I want to find the biaxial strain in the (001) plane at which Mg4CdO5 (I-4m2) has a volume per atom of 12.64 Å³, within 0.01 Å³. For this, I run PBEsol calculations in VASP 6.6.1. I can run the calculations only at the following settings: -2.4, -1.6, -0.8 and 0 %.

The first run, at 0 %, gives 12.71 Å³. The last run left the value too high. Given that stretching a crystal usually gives it more volume, the next setting should be -0.8 %. With it I get 12.66 Å³. I continue further in the same direction, to -2.4 %. The result is 12.54 Å³. With the target between the values at -2.4 % and -0.8 %, the next run is at -1.6 %. It yields 12.61 Å³. No available setting meets the tolerance. The target of 12.64 Å³ lies between the results for -1.6 % and -0.8 %, which are neighbouring settings, but neither result is close enough. The closer of the two is -0.8 %, at 12.66 Å³. A straight line between the two results reaches 12.64 Å³ at about -1.12 %.

I list the complete sequence of runs below, in the order in which I performed them.

```
strain (%)  volume per atom (Å³)
0                          12.71
-0.8                       12.66
-2.4                       12.54
-1.6                       12.61
```